For Si4Sn (I-4m2), the aim is to find the biaxial strain in the (001) plane at which the mean nearest-neighbour distance comes to 2.440 Å, within 0.002 Å, using PBEsol calculations in CP2K. Only the settings -2, -1, 0, +1 and +2 % were available for the runs.

A first run is made at -2 % and gives 2.409 Å. It is known that stretching a crystal usually moves its atoms apart. With the present value too low, the next run therefore uses -1 %, which yields 2.419 Å.

The last two runs, joined by a straight line, place the target at about +1.1 %. At +1 %, the nearest setting to that, the result is 2.440 Å. Reaching 2.440 Å at +1 %, the run meets the target of 2.440 Å. The search took three runs.